We want the pressure that brings the minimum direct gap of P (R-3m) to 3.47 eV, give or take 0.20 eV. Calculations with DD-r2SCANH, run in the unnamed code, are used to find it. Before these calculations, all structures were relaxed with HSE06+D3. The set-up allows 0, 2, 4 and 6 GPa only, so any answer has to come from one of these.

A first calculation at 0 GPa comes out at 4.93 eV.

Value too high on the first run, at the limit of the range. With only one side left to try, 4 GPa is the obvious next step. It returns 2.51 eV.

By a linear estimate the target sits at about 2.4 GPa, so the next run is at the nearest available setting, 2 GPa. Result: 3.36 eV.

That is near enough to 3.47 eV. Search finished after three runs.

All runs so far, in the order they were made:

```
pressure (GPa)  minimum direct gap (eV)
0                                  4.93
4                                  2.51
2                                  3.36
```